Using VASP 6.6.1 and PBEsol, the Debye temperature of 15 crystals that contain zinc is calculated candidate by candidate until one reaches 332.25 K within 8.00 K.

For each candidate, the volume per atom from earlier calculations is listed here.

```
candidate          structure  volume per atom (Å³)
MgSc4ZnSe8             F-43m                  23.8
KZnF3       cubic perovskite                  13.4
Zn4TeSe3                Pmm2                  23.7
Zn3HgSe4                P3m1                  23.9
Zn2AlAgS4              I-42m                  19.9
ZnAl2Te4               P-42m                  29.8
Mg2Zn3SeS4               R3m                  21.2
SrZnNF                P4/nmm                  14.0
ZnHgS2                  P3m1                  22.2
Sr2ZnTeO6              Fm-3m                  12.6
ZnGeO3                  R-3c                  11.0
ZnSe                     R3m                  22.4
ZnAg2SiS4                I-4                  20.2
Sc2ZnPd              Heusler                  17.8
ZnSnAs2                P-4m2                  25.1
```

Here we rely on earlier results for crystals that contain zinc, in which a larger volume per atom mostly goes together with a lower Debye temperature.

The first candidate is MgSc4ZnSe8, whose Debye temperature comes out as 257.94 K. As the value falls short of the target, the next candidate should have a smaller volume per atom. This is Sc2ZnPd, at 17.8 Å³, which gives 332.48 K. Since this crystal meets the target, the search is complete after two runs.